I want to find which of 13 crystals that contain sodium has a maximum zone-centre phonon frequency without LO shift of 300.0 cm⁻¹, within 10.0 cm⁻¹. I calculate the maximum zone-centre phonon frequency without LO shift for one candidate at a time with PBE in VASP. I collected the mean nearest-neighbour distance of the candidates from earlier calculations:

```
candidate  structure  mean nearest-neighbour distance (Å)
K2NaInAs2       Ibam                               3.0343
NaAgCl2         R-3m                               2.8198
NaLiCl2         R-3m                               2.6752
NaAu           Fd-3m                               2.9884
Na3LiCl4       P-43m                               2.5279
Na2Au         I4/mcm                               2.9962
NaCuBr2       P4/mmm                               2.8369
CsNaICl          R3m                               3.2471
NaGdO2      I4_1/amd                               2.3429
Na2Pt       P6_3/mmc                               2.9260
NaSb           Fd-3m                               3.3218
Na2TaNbS6      Fm-3m                               2.6152
Na2CdSi        F-43m                               3.0178
```

For crystals that contain sodium, earlier results suggest that when the mean nearest-neighbour distance is larger, the maximum zone-centre phonon frequency without LO shift is mostly lower. That guides my next pick.

Starting with Na2Au, I get a maximum zone-centre phonon frequency without LO shift of 171.6 cm⁻¹. Below target. Next candidate: Na2TaNbS6, mean nearest-neighbour distance 2.6152 Å, which is smaller. It gives 484.6 cm⁻¹. Linear estimate: mean nearest-neighbour distance about 2.8399 Å. Nearest remaining: NaCuBr2, 2.8369 Å. Result: 205.2 cm⁻¹. By a straight line through the last two points, the target lies at a mean nearest-neighbour distance of about 2.7617 Å. Of the candidates left, NaAgCl2 is closest with 2.8198 Å. It gives 175.2 cm⁻¹. The rule of thumb fails for NaAgCl2: the result moved away from the target. There is more to it than the mean nearest-neighbour distance. To bring the value up I chose NaLiCl2, whose mean nearest-neighbour distance of 2.6752 Å is smaller. Its result is 304.3 cm⁻¹. Good enough: this crystal meets the target, and it took five runs.